Finding the pressure that gives GaSe (P6_3/mmc) a target lattice parameter a

Which pressure brings the lattice parameter a of GaSe (P6_3/mmc) to 3.701 Å, within 0.001 Å? Calculations with LDA in GPAW can answer this. It should be said that the calculations are restricted to 0, 0.5, 1 and 1.5 GPa.

At 0 GPa, the calculation gives 3.721 Å.

At this point the result is too high. It is known that pressure usually shortens the lattice parameters, so the search moves to 1 GPa. This gives 3.701 Å. This lies within the tolerance, so the search ends here.